The mean nearest-neighbour distance across crystals of space group R-3m and the search for a chosen value

The question addressed here is which of 9 crystals of space group R-3m has a mean nearest-neighbour distance of 2.207 Å, within 0.030 Å. The mean nearest-neighbour distance is calculated with SevenNet-0 in SevenNet 0.13.0 for one candidate at a time. Already known for each candidate is the mean atomic mass, which the following table lists.

```
candidate	mean atomic mass (u)
ZnSiN2	30.37
GdScTe2	114.35
Sc4InN5	36.47
IrRu	146.64
BaReF6	54.69
AgSbF4	50.94
Ni3Pb2S2	93.51
Al5Ag2	50.09
ScAgO2	46.21
```

For crystals of space group R-3m, earlier results indicate that a higher mean atomic mass mostly comes with a larger mean nearest-neighbour distance. This relation is used to direct the search. The first candidate is Al5Ag2, and its mean nearest-neighbour distance is calculated to be 2.805 Å. With the value too high, the next choice is ZnSiN2, which has a lower mean atomic mass of 30.37 u and gives 1.999 Å. A straight line through the last two results puts the target at a mean atomic mass of about 35.46 u. Among the remaining candidates, Sc4InN5 comes nearest, with 36.47 u, and it gives 2.261 Å. After three runs, the search ends without a match. Taken together with the rule that guided the selection, the results so far place the wanted crystal at a mean atomic mass between 30.37 u and 36.47 u, yet none of the candidates still untried falls within that interval. The closest result obtained was that of Sc4InN5, at 2.261 Å.